## Choosing the pressure at which In4As3P (R3m) attains a required lattice parameter c

We want the pressure at which In4As3P (R3m) has a lattice parameter c of 41.0525 Å, within 0.0400 Å. To find it, runs are made with PET-OMAD-S in UPET 0.3.1. Runs are possible at 0, 1, 2 and 4 GPa and at no other settings.

A first calculation at 0 GPa yields 41.8765 Å. The current value is too high. It is known that pressure usually shortens the lattice parameters, so the appropriate next step is 1 GPa, for which the value is 41.6399 Å. Drawing a straight line through the last two results, we expect the target at about 3.5 GPa. The nearest setting we can use is 4 GPa. It gives 41.0347 Å. This is within the tolerance of the target, and the search is complete.

Below, the runs just described are listed in the order in which they took place.

| pressure (GPa) | c (Å) |
|---|---|
| 0 | 41.8765 |
| 1 | 41.6399 |
| 4 | 41.0347 |